# Searching among crystals that contain zinc for a given formation energy

The task was to find which of 12 crystals that contain zinc had a formation energy of -1.09 eV/atom, within 0.06 eV/atom. The formation energy was calculated with revPBE in SIESTA for one candidate at a time.

Before the search, the volume per atom of each candidate was collected from earlier calculations:

```
candidate,structure,volume per atom (Å³)
ZnSe,zinc blende,24.995
Mg2Zn,P-6m2,20.046
Mg2ZnCd3O6,C2/m,12.009
LiZn,CsCl type,14.608
ZnCd5O6,C2/m,13.370
Hf2ZnPt,P4mm,18.569
Ca4ZnO5,I4/m,13.708
ZnS,wurtzite,21.215
Zn2SeS,P-6m2,18.428
YZnSiN3,Cc,12.879
Na2Zn,I4/mcm,27.854
Zr2ZnPt,P4mm,19.057
```

The choice was guided by earlier results for crystals that contain zinc, in which a larger volume per atom was mostly found together with a higher formation energy.

First, Na2Zn was calculated, giving a formation energy of 0.06 eV/atom. The value was too high. The next candidate therefore had a smaller volume per atom: Mg2Zn, with 20.046 Å³, which gave 0.00 eV/atom. Because the result was too high, the search turned to a smaller volume per atom. YZnSiN3, with a volume per atom of 12.879 Å³, gave -1.06 eV/atom. This matched the target of -1.09 eV/atom, and the search was stopped.